This part of the work searches over biaxial strain in the (10-10) plane for Zn2TeSe (P3m1) until its density matches 5.205 g/cm³ to within 0.010 g/cm³, using PBE calculations in VASP. We can carry out the calculations at -2, -1, 0, +1 and +2 %, and at no other settings.

The first run, at +2 %, gives 5.142 g/cm³. So far the result is too low. Since stretching a crystal usually lowers its density, we moved to 0 % next, and that gave 5.273 g/cm³. Following a straight line through the last two runs, the target should be near +1.0 %. At +1 %, the nearest setting available, we get 5.207 g/cm³. That is within the tolerance, so the search ends here after three runs.